### Searching gallium-doped crystals for a target maximum gap near the Fermi level

This search looks among 15 gallium-doped crystals for one whose maximum gap near the Fermi level equals 3.168 eV, within 0.200 eV. Candidates are calculated one after the other with PBE in Quantum ESPRESSO.

For each candidate, the change in volume per atom is already known from previous calculations and is listed below.

| candidate | crystal structure | defect | change in volume (%) |
|---|---|---|---|
| MgCdC2O6 | R-3 | Ga-doped, cell of 40 atoms | 1.59 |
| Si2N2O | Cmc2_1 | Ga-doped, cell of 30 atoms | 2.50 |
| Si3GeO8 | Cmmm | Ga-doped, cell of 24 atoms | 3.87 |
| MgZnF4 | Cmmm | Ga-doped, −2% biaxial strain in the (001) plane, cell of 24 atoms | 1.46 |
| Ge2SiN4 | Cc | Ga-doped, cell of 28 atoms | 0.79 |
| Hf2SiSnO8 | I-4m2 | Ga-doped, cell of 48 atoms | 1.38 |
| Pb3TeSe2 | C2/m | Ga-doped, cell of 30 atoms | -0.77 |
| Si2GeC3 | P3m1 | Ga-doped, cell of 24 atoms | 1.24 |
| Zn2CdO3 | P3m1 | Ga-doped, cell of 24 atoms | -2.19 |
| CdAl2O4 | spinel | Ga-doped, cell of 56 atoms | -0.62 |
| ZnCd3Te3Se | R3m | Ga-doped, cell of 32 atoms | -0.02 |
| SiO2 | I-42d | Ga-doped, +1% biaxial strain in the (001) plane, cell of 24 atoms | 3.23 |
| MgZn5O6 | Cm | Ga-doped, cell of 24 atoms | 1.10 |
| Zn3CdS4 | P-43m | Ga-doped, cell of 32 atoms | 1.57 |
| SiGe5N8 | Pm | Ga-doped, cell of 28 atoms | 0.96 |

Among gallium-doped crystals, a larger change in volume per atom has mostly gone with a larger maximum gap near the Fermi level in earlier results. This trend guides the choice of candidates. The first candidate is Ga-doped Si2N2O, with a calculated maximum gap near the Fermi level of 4.595 eV. Because the value is too high, the search turns to Ga-doped MgZn5O6, which has a smaller change in volume per atom (1.10 %). The calculation gives 0.928 eV. From the last two points, a straight line predicts a change in volume per atom of roughly 1.96 %. The nearest remaining crystal is Ga-doped MgCdC2O6, with 1.59 %. It yields 3.057 eV. That meets the target of 3.168 eV within the tolerance, and the search stops after three runs.